## Selecting from crystals of space group P-3m1 by minimum direct gap

Which of the 13 crystals of space group P-3m1 has a minimum direct gap of 0.99 eV, within 0.10 eV? We calculate the minimum direct gap of one candidate after another with HSE06+D3 in VASP.

We begin from the volumes per atom obtained in earlier calculations, shown for each candidate in the table that follows.

```
candidate    volume per atom (Å³)
HfW2O8                     16.670
Bi4P2Se3                   26.864
Al2Cd2Se5                  24.505
Bi4Sb2Se3                  29.986
Mg2Al2Se5                  23.155
Zn2Al2Se5                  22.372
ZrSn3Se8                   26.545
Mg2Ga2Te2S3                23.883
V2Pd3S8                    23.389
In2Se3                     26.134
TiAs2O6F2                  14.254
Bi4As2Se3                  27.836
Ca2Al2Se5                  25.997
```

For crystals of space group P-3m1, earlier results indicate that the volume per atom and the minimum direct gap mostly move in opposite directions, with a larger volume per atom going with a smaller minimum direct gap. We let this guide the search.

The search starts with HfW2O8, for which the result is 5.32 eV. Since the result is above the target, we turn to a crystal with a larger volume per atom, namely Bi4As2Se3 (27.836 Å³). It gives 0.74 eV. On a straight line through the last two points, the target corresponds to a volume per atom of about 27.227 Å³. We therefore take Bi4P2Se3, whose volume per atom of 26.864 Å³ is the closest left, and obtain 0.72 eV. The result for Bi4P2Se3 moved away from the target, against the rule of thumb, so the volume per atom is not all that counts. The search continues nonetheless. Since the result is below the target, we turn to a crystal with a smaller volume per atom, namely Ca2Al2Se5 (25.997 Å³). It gives 1.71 eV. That is too high, so the next candidate should have a larger volume per atom: ZrSn3Se8, with 26.545 Å³, which gives 1.02 eV. This is the crystal we were looking for, so the search ends here after five runs.